At what strain along [11-20] under uniaxial stress does the density of WSeS (P-3m1) come to 8.764 g/cm³, within 0.005 g/cm³? To find out, calculations were run with CHGNet 0.3.0+D3(BJ) in the chgnet package. Calculations are available only at the settings -1.5, -0.75, 0, +0.75 and +1.5 %.

At 0 %, the first calculation yields 8.719 g/cm³.

It is established that stretching a crystal usually lowers its density. Since the value so far is too low, the search moved to −1.5 %, where the calculation gave 8.761 g/cm³.

This is close enough to the target of 8.764 g/cm³, and the search stops.